For PbSbAsO6 (P-31c), the question is at which biaxial strain in the (0001) plane the minimum direct gap reaches 2.807 eV, within 0.040 eV. Calculations with PBEsol in Quantum ESPRESSO 7.5 answer it one run at a time. The calculations can only be carried out at a fixed set of settings, namely -2.4, -1.2, 0, +1.2 and +2.4 %.

The first run, at -1.2 %, gives 2.605 eV. This falls short of the target. One result alone cannot tell us the direction to go, so we try 0 % next and get 2.412 eV. A straight line through the last two runs reaches the target at about -2.5 %. The nearest available setting is -2.4 %, which gives 2.791 eV. This result is within the tolerance, which brings the search to an end.